Which of 11 crystals that contain iron has a formation energy of 0.69 eV/atom, within 0.03 eV/atom? To answer this, I calculated the formation energy of one candidate after another with PBEsol in VASP 6.6.1. Each candidate's mean atomic mass is known in advance, as shown in the table below.

| candidate | structure | mean atomic mass (u) |
|---|---|---|
| VFeB | P-62m | 39.20 |
| Fe3CoNi7Pd | Pmm2 | 61.98 |
| FeCoSi4 | R-3m | 37.85 |
| Mn4FeCo3 | P4/mmm | 56.55 |
| FeSbTeC | Pmn2_1 | 79.30 |
| FeAg2SnS4 | Fmm2 | 64.82 |
| Mn2FeO4 | spinel | 32.82 |
| MnFeNiPt | R3m | 91.14 |
| Fe3Ni5 | Amm2 | 57.62 |
| FeCo4Ni | P3m1 | 58.38 |
| Fe6NiPtB8 | C2 | 42.21 |

Among crystals that contain iron, a higher mean atomic mass has mostly gone with a higher formation energy in earlier results, and I chose candidates accordingly.

The first candidate is Fe3Ni5, whose formation energy comes out as 0.00 eV/atom. Because this is too low, I picked FeSbTeC next, with a higher mean atomic mass (79.30 u). The calculation yields 0.71 eV/atom. The search therefore ends here, with this crystal as the one sought.